We are looking for a crystal among 11 crystals with the half-Heusler structure whose lattice parameter a is 6.322 Å to within 0.050 Å. The lattice parameter a is calculated for one candidate after another, using r2SCAN in VASP 6.6.1.

The table below gives the known mean atomic mass of each candidate.

\begin{tabular}{lr}
\hline
candidate & mean atomic mass (u) \\
\hline
LiZnN & 28.78 \\
InNiSb & 98.42 \\
BaMgGe & 78.09 \\
LiZnP & 34.43 \\
LiZnAs & 49.08 \\
ZrRuTe & 106.63 \\
LiPtSi & 76.70 \\
TaGaPt & 148.58 \\
FeSiAs & 52.95 \\
ScAlAu & 89.64 \\
InCdGe & 99.95 \\
\hline
\end{tabular}

Earlier results for crystals with the half-Heusler structure show that those with a higher mean atomic mass mostly have a larger lattice parameter a. We used this to guide our choice of candidates. We begin the search with LiZnN and obtain a lattice parameter a of 4.868 Å. Since we are below the target, we look for a higher mean atomic mass. For ZrRuTe it is 106.63 u, and the result is 6.294 Å. This crystal fulfils the target of 6.322 Å. It is the one we were looking for, found after two runs.